The density of crystals of space group I-4m2 that contain sulfur and the search for a target value

This section asks which of 11 crystals of space group I-4m2 that contain sulfur reaches a density of 4.945 g/cm³, to within 0.080 g/cm³. Candidates are calculated one by one with LDA in CP2K.

The candidates and their known mean atomic masses are listed below.

| candidate | mean atomic mass (u) |
|---|---|
| Zn5TeSe2S2 | 68 |
| MgZn2SeS2 | 50 |
| Mg2ZnS3 | 35 |
| Hg5Se2S3 | 126 |
| Ga2CuPS2 | 50 |
| GeBiSbS4 | 76 |
| Zn2CdSeS2 | 64 |
| Zn3SeS2 | 57 |
| SnBiSbS4 | 83 |
| Cd5Se2S3 | 82 |
| YInMoSiS8 | 49 |

Within crystals of space group I-4m2 that contain sulfur, earlier results show a trend. Those whose mean atomic mass is higher mostly have a density that is higher. This trend guides which candidate is taken next. Beginning with Hg5Se2S3, the calculated density is 8.000 g/cm³. The result is above the target. The next candidate, Zn5TeSe2S2, has a lower mean atomic mass of 68 u and gives 5.216 g/cm³. A straight line through the last two points indicates a mean atomic mass of about 62 u, and Zn2CdSeS2, whose mean atomic mass of 64 u is the nearest among the rest, returns 4.964 g/cm³. With 4.964 g/cm³, Zn2CdSeS2 lies within the tolerance. This took three runs.